To find a crystal with a band gap of 1.56 eV, within 0.10 eV, among 13 crystals that contain gallium, we calculate the band gap of the candidates one by one, with LDA in Quantum ESPRESSO. The structures used here were not relaxed with the same method. They had been relaxed earlier with PBE. For every candidate we already have the mean atomic mass, and the table gives it.

| candidate | structure | mean atomic mass (u) |
|---|---|---|
| GaIn3P4 | R3m | 67 |
| Al4GaBN6 | P3m1 | 23 |
| AlGaInAs3 | P3m1 | 73 |
| AlGaO3 | R-3c | 29 |
| Ga2SbN | P3m1 | 69 |
| GaTe | NiAs type | 99 |
| Ga2AsP | R3m | 61 |
| ScGaInN3 | C2/c | 45 |
| AlGaCu2Se4 | I-4 | 67 |
| AlGaIn2O6 | R3 | 42 |
| Sr2TaGaO6 | I4/m | 52 |
| GaAl3N4 | P3m1 | 26 |
| GaAuO2 | P3m1 | 75 |

We are guided by earlier results for crystals that contain gallium, in which those with a higher mean atomic mass mostly show a smaller band gap.

First we calculate Ga2SbN and obtain 0.00 eV.

The result falls short of the target. Next comes ScGaInN3, with a lower mean atomic mass of 45 u, and it gives 1.50 eV.

The search is complete after two runs, since this crystal meets the requirement.